Objective: a mean nearest-neighbour distance of 2.73 Å ± 0.01 Å for ZrAs2 (Pnma), reached by adjusting the biaxial strain in the (100) plane. Method: PET-OMAD-S, run in UPET. No settings other than 0, +1.5, +3 and +4.5 % can be run.

The first run, at 0 %, gives 2.71 Å.

Status: the value is too low. It is known that stretching a crystal usually moves its atoms apart. Setting +1.5 % lies on the side this indicates, and its result is 2.73 Å.

That meets the target of 2.73 Å within the set tolerance, so no further runs are needed.